## A target elastic constant C44 among crystals of space group P-3m1 that contain aluminium

Which of these 9 crystals of space group P-3m1 that contain aluminium has an elastic constant C44 of 42.6 GPa, within 2.0 GPa? We calculate the elastic constant C44 one candidate at a time with PBEsol in VASP.

Earlier calculations give the formation energy of each candidate. The table below lists them.

\begin{tabular}{lr}
\hline
candidate & formation energy (eV/atom) \\
\hline
ScAl2GaO6 & -2.93 \\
Al3Cu & -0.03 \\
Ti2NbAl3 & -0.28 \\
Al3Cu2 & -0.17 \\
Al3NiCu & -0.42 \\
Ti3Al2Mo & -0.38 \\
SrAl2C2 & -0.13 \\
AlCo2Ge2 & -0.37 \\
Al3Pd2 & -0.79 \\
\hline
\end{tabular}

Earlier results for crystals of space group P-3m1 that contain aluminium show that those with a higher formation energy mostly have a lower elastic constant C44. We use this to choose the next candidate.

1. The first calculation, for ScAl2GaO6, gives an elastic constant C44 of 127.7 GPa.
2. Too high. We move to a higher formation energy and take Ti2NbAl3, with -0.28 eV/atom, which gives 43.5 GPa.

That matches the target 42.6 GPa within the tolerance, so this is the crystal we wanted.